### Effect of share of Se replaced by S on the band gap of BiSbTeSe2 (P2/m)

This section determines, by PBE+D3(BJ) calculations in VASP 6.6.1, the share of Se replaced by S for which the band gap of BiSbTeSe2 (P2/m) is 0.394 eV, within 0.030 eV. Results may be obtained at 0, 25, 50, 75 and 100 %, but not at intermediate or other settings.

Starting at 50 %, the calculation gives 0.593 eV.

With the value too high and the trend unknown, the next run is placed at 75 %, giving 0.744 eV.

A straight line through the last two runs reaches the target at about 17 %. The nearest available setting, 25 %, gives 0.478 eV.

Drawing a straight line through the two latest results gives about 9 % for the target. The run is made at 0 %, the nearest available setting, and yields 0.321 eV.

No available setting met the tolerance. The target of 0.394 eV lies between the results for the neighbouring settings 0 % and 25 %, but neither falls within the tolerance. The closer of the two is 0 %, with 0.321 eV. Linear interpolation between the two results places the target at about 12 %.